### Screening crystals of space group Pmm2 that contain sulfur by effective hole mass

Here the question is which of 12 crystals of space group Pmm2 that contain sulfur reaches an effective hole mass of 0.20 mₑ, within 0.03 mₑ. We answer it by calculating one candidate after another with PBE in GPAW.

Previous calculations fix the minimum direct gap of every candidate. The table below gathers these results.

```
candidate,minimum direct gap (eV)
CaCdSeS,1.77
Ba2Ti2SO5,1.78
BaTiH2S2,0.68
YAgSO,1.16
Zr3HfS8,0.95
MgCd2SnS4,1.73
Pb2SeS,0.43
ZnPbSeS,1.40
MgZn3S4,2.27
MgCdSeS,1.59
CdSnSeS,1.01
Cd8Te6SeS,0.46
```

For crystals of space group Pmm2 that contain sulfur, earlier results link a larger minimum direct gap to a larger effective hole mass in most cases, and the search relies on this link.

For the first candidate, CdSnSeS, the calculation gives 0.71 mₑ.

The value lies above the target, and Cd8Te6SeS, with a smaller minimum direct gap of 0.46 eV, comes next. The calculation yields 0.22 mₑ.

This crystal is the one the search looks for, so the search ends.